## Search among films that contain zinc for a crystal with the wanted band gap

Runs with PBEsol in GPAW are made on 16 films that contain zinc, one candidate at a time, to find one with a band gap of 2.69 eV to within 0.08 eV.

From earlier work, the mean nearest-neighbour distance of each candidate is as follows.

```
candidate         crystal structure                     film  mean nearest-neighbour distance (Å)
ZnSe(110)               zinc blende                    8.0 Å                               2.3918
SrZnTe2(110)                      –   9 Å, Zn at the surface                               2.8933
ZnCd4Se3S2(100)                Imm2                    8.3 Å                               2.4423
ZnCdHgTe3(11-20)               P3m1                    4.5 Å                               2.6494
Hf4ZnAu(110)                      –   9 Å, Zn at the surface                               2.8754
ZnCu5(10-10)                  P-3m1                    6.6 Å                               2.4701
BaZn2P2(101)                 I4/mmm                    7.6 Å                               2.5460
ZnHgTeSe(11-20)                P3m1                    6.5 Å                               2.4966
ZnAl4Ni(100)                   I422                    6.0 Å                               2.4017
ZnHgS2(11-20)                   R3m                    7.9 Å                               2.3329
MgZnHgS3(11-20)                P3m1                    6.0 Å                               2.3541
Zn3SeS2(100)                   Imm2                    3.9 Å                               2.2640
HfTiZn(001)                       –  11 Å, Hf at the surface                               2.7717
MgMn2ZnGe2(100)                   –   8 Å, Zn at the surface                               2.5147
BaZn2Sn2(100)                P4/nmm                    7.1 Å                               2.8805
ZnCd2Te2S(11-20)               P3m1                    4.3 Å                               2.5078
```

Among films that contain zinc, a larger mean nearest-neighbour distance has mostly gone with a smaller band gap in earlier results. The search uses this as a guide.

The first candidate is BaZn2P2(101), and its band gap comes out as 0.66 eV. Below target, hence a candidate with a smaller mean nearest-neighbour distance: Zn3SeS2(100), with 2.2640 Å, giving 2.69 eV. This crystal meets the target of 2.69 eV, so no further candidates need checking.